At what pressure does the lattice parameter a of Zr2Hf3Ti2Si5 (C2) come to 9.5144 Å, within 0.0070 Å? Calculations with PET-MAD-S 1.6 in UPET 0.3.1 answer this. Values exist only at 0, 1.5, 3, 4.5 and 6 GPa, with no intermediate settings.

At 3 GPa the result is 9.5533 Å. The result is too high, and because pressure usually shortens the lattice parameters, the correction points toward 4.5 GPa. The run there gives 9.5179 Å. As this lies within the tolerance, no further runs are needed. The search took two runs.